**Finding the pressure that gives CaGeH2O4 (I-42d) a set minimum direct gap**

We want the pressure at which the minimum direct gap of CaGeH2O4 (I-42d) reaches 6.38 eV, within 0.02 eV. HSE06@PBE calculations in GPAW answer this. The geometries are those relaxed with r2SCAN, not with the method used for the values. Only a fixed set of settings is available: 0, 3, 6 and 9 GPa.

We start at 0 GPa. The result is 6.25 eV.
With the first run placed at the extreme end of the range and its result too low, the search could only move in one direction. 3 GPa was therefore tried next, giving 6.38 eV.
This meets the target of 6.38 eV. The search ends.